### Search over biaxial strain in the (0001) plane for a chosen density in TiMoGe2 (P-6m2)

At which biaxial strain in the (0001) plane does the density of TiMoGe2 (P-6m2) come to 7.27 g/cm³, within 0.01 g/cm³? Calculations with SevenNet-l3i5 in SevenNet are used to answer this. Calculations are available only at the following settings: 0, +0.8, +1.6 and +2.4 %.

Starting at 0 %, the result is 7.38 g/cm³. It is known that stretching a crystal usually lowers its density. With the current value too high, the next run therefore uses +1.6 % and returns 7.27 g/cm³. The search ends at +1.6 %, where the value of 7.27 g/cm³ meets the target of 7.27 g/cm³.